Which biaxial strain in the (001) plane gives Sc4AlN5 (Immm) a mean nearest-neighbour distance of 2.190 Å, within 0.002 Å, is the question here, and calculations with r2SCAN in VASP settle it. We restrict the runs to 0, +1.5, +3 and +4.5 %, and no intermediate settings are computed.

A first run at 0 % returns 2.179 Å. The current result is too low, and stretching a crystal usually moves its atoms apart. The next run therefore uses +3 % and yields 2.204 Å.

The linear estimate from the last two runs points to about +1.3 %. We run the nearest available setting, +1.5 %, and obtain 2.191 Å. With this result inside the tolerance, the search concludes.